I looked for the biaxial strain in the (100) plane at which the mean nearest-neighbour distance of MnN (I4/mmm) reaches 2.032 Å, within 0.003 Å, by calculating it with PET-OMat-S in UPET 0.3.1. Only -2, -1, 0, +1 and +2 % can be used as settings.

At -1 %, the first calculation yields 2.012 Å. I found the value to be too low. As stretching a crystal usually moves its atoms apart, the next setting to try was +1 %, and it gave 2.042 Å.

A linear estimate from the last two points gives about +0.3 %, so I chose the nearest available setting, 0 %. This yields 2.031 Å. This falls within the tolerance, which ends the search after three runs.